Using HSE06@PBE calculations in GPAW 26.7.0, one crystal at a time, we look among 9 crystals with the rock-salt structure for a band gap of 1.489 eV, within 0.200 eV. We start from structures that had already been relaxed with PBEsol.

For each candidate we already know the mean atomic mass, as shown in the following table.

```
candidate,mean atomic mass (u)
KI,83.00
KF,29.05
CaTe,83.84
KCl,37.27
NaI,74.95
AgI,117.39
TlF,111.69
KBr,59.50
GeTe,100.11
```

For crystals with the rock-salt structure, earlier results indicate that mean atomic mass and band gap mostly run against each other. A higher mean atomic mass tends to mean a smaller value of band gap, and we let this steer the search.

The search opens with KI, whose band gap is 4.910 eV. Since the result is too high, we choose AgI, whose mean atomic mass of 117.39 u is higher. The calculation gives 1.503 eV. This crystal is therefore the one we were looking for.